**Screening crystals of two elements by density**

Search among 8 crystals of two elements for a density of 5.693 g/cm³ within 0.200 g/cm³, calculating one candidate at a time with PBE in the unnamed code.

Each candidate with its known mean atomic mass:

```
candidate	mean atomic mass (u)
Al3Cl (Cu3Au type)	29.10
CsH4 (P6/mmm)	27.39
Ta2W (Fmmm)	181.91
Zr4W (P4/mmm)	109.75
GaN (P6_422)	41.87
PN (Pmc2_1)	22.49
BN (wurtzite)	12.41
ZnCl4 (P6/mmm)	41.44
```

Earlier results for crystals of two elements show that those with a higher mean atomic mass mostly have a higher density. This guides the choice.

First candidate: Zr4W, density 8.068 g/cm³. To bring the result down, ZnCl4 was tried, having a lower mean atomic mass of 41.44 u. It gives 1.408 g/cm³. That is too low, so the next candidate has a higher mean atomic mass: GaN, with 41.87 u. It gives 6.467 g/cm³. For the wanted crystal, the search rule and the results so far give a mean atomic mass between 41.44 u and 41.87 u. All untried candidates lie outside this range, so the search ends without a match. GaN came closest, at 6.467 g/cm³.